Calculations with PET-OMat-S in UPET are used to locate the pressure at which the density of GaInTeS (Fmmm) equals 5.57 g/cm³ to within 0.03 g/cm³. Runs are available only at 0, 1, 2, 3 and 4 GPa.

At 2 GPa, the starting point, the result is 5.47 g/cm³.
The last result is too low. Given that pressure raises the density, the search continues with 3 GPa. The result there is 5.63 g/cm³.
Neither 2 GPa nor 3 GPa gives a result within the tolerance, although the target of 5.57 g/cm³ falls between them. These are neighbouring settings, so no other choice remains. The closest result is 5.63 g/cm³, for 3 GPa, and a straight line between the two points reaches the target at about 2.6 GPa.